Our task is to find the biaxial strain in the (001) plane that brings the strain normal to the plane of YS (rock salt) to 0.181 %, within 0.040 %. Each trial is a calculation with r2SCAN, run in the unnamed plane-wave code. Not every setting can be computed. The runs are limited to -1.6, -0.8, +0.8 and +1.6 %.

The search begins at +1.6 %, and this run gives -0.365 %.

Here the result is too low. Since a crystal that is stretched in a plane usually gets thinner across it, we can tell where to look rather than guess. The next run uses +0.8 %, and it yields -0.182 %.

Following the straight line through the last two runs leads to about -0.79 %. So the next run is at -0.8 %, which yields 0.177 %.

This meets the target of 0.181 % within the tolerance. The search took three runs.